## Finding the biaxial strain in the (001) plane that gives BaZn2Sn2 (P4/nmm) a chosen volume per atom

We seek the biaxial strain in the (001) plane at which BaZn2Sn2 (P4/nmm) has a volume per atom of 24.685 Å³, within 0.040 Å³. The calculations use PBEsol in VASP 6.6.1. Only the following settings can be computed: -1, 0, +1 and +2 %.

At 0 %, the first run yields 24.846 Å³. The value so far is too high. We know that stretching a crystal usually gives it more volume. The next setting is therefore -1 %. It gives 24.697 Å³. That lies within the tolerance. The search took two runs.